The aim was to find the pressure at which ZrSnS4 (P2/m) has a volume per atom of 21.40 Å³, to within 0.06 Å³, using PBE+D3(BJ) calculations in VASP 6.6.1. The available runs are restricted to 0, 0.5, 1, 1.5 and 2 GPa, and intermediate settings were not computed.

A first calculation at 0 GPa yields 22.27 Å³. So far the result is too high. Because pressure lowers the volume per atom, the search continued with 1 GPa and obtained 21.65 Å³. The last two runs, joined by a straight line, suggest roughly 1.40 GPa, and the nearest setting we could use, 1.5 GPa, yields 21.39 Å³. This lies within the tolerance around the target of 21.40 Å³, so the search ends after three runs.